The aim is a minimum direct gap of 8.935 eV for LiCl (rock salt), with a tolerance of 0.006 eV. The required pressure is located by a series of mBJ calculations in VASP. The calculations were carried out on structures that had already been relaxed with r2SCAN. The settings considered here are restricted to 0, 3, 6 and 12 GPa.

The search is begun at 0 GPa, where 8.527 eV is found. The first calculation used the setting at one end of the range and gave a value below the target. The search was accordingly restricted to the remaining side, where 6 GPa yielded 8.937 eV. The result is therefore sufficiently close to the target of 8.935 eV, and no further runs were needed. An exact value of 8.935 eV would correspond, by interpolation between the runs, to roughly 5.97 GPa.